Tuning the minimum direct gap of MgZn2CdTe4 (Pmm2) by strain along [010] under uniaxial stress

This section reports on a search for the strain along [010] under uniaxial stress at which MgZn2CdTe4 (Pmm2) attains a minimum direct gap of 1.249 eV, with a tolerance of 0.007 eV. All runs use PBE+D3(BJ) in SIESTA. Only the settings 0, +1.5, +3 and +4.5 % are open to calculation in the present work.

The initial run was made at 0 % and produced 1.343 eV.

The first run used the setting at one end of the range, and its value came out too high. That leaves only the settings on one side, so +3 % is tried next. It gives 1.250 eV.

This value agrees with the target of 1.249 eV within the tolerance, and the search ends here.